### Dependence of the lattice parameter b of H3C8N2O2 (P2_1) on pressure

This entry determines the pressure at which the lattice parameter b of H3C8N2O2 (P2_1) reaches 8.255 Å, within 0.010 Å, using r2SCAN+D3(BJ) calculations in the unnamed code. Of all possible settings, only 0, 1.5, 3, 4.5 and 6 GPa are covered by calculations.

A first calculation at 0 GPa returns 8.427 Å. Given that pressure usually shortens the lattice parameters, and that the present result is too high, the search continues with 3 GPa. The value there is 8.302 Å. Drawing a straight line through the two latest results puts the target near 4.1 GPa. At 4.5 GPa, the nearest setting, the result is 8.261 Å. The search is complete after three runs, since the result lies within the tolerance.